Finding the biaxial strain in the (0001) plane at which ScGa2InO6 (R3) reaches a set minimum direct gap

We look for the biaxial strain in the (0001) plane that brings the minimum direct gap of ScGa2InO6 (R3) to 2.78 eV, within 0.01 eV, calculating each setting with PBEsol in Quantum ESPRESSO. The settings available for the runs are -1.5, -0.75, 0, +0.75 and +1.5 %, and no others.

The first run, at 0 %, gives 2.94 eV. Too high so far. To learn which way to move, we add a run at +0.75 %, which gives 2.87 eV.

From the last two runs, a linear estimate points to +1.71 %. Rounding to the nearest available setting, we run at +1.5 % and obtain 2.78 eV. That is within the tolerance, and the search ends after three runs.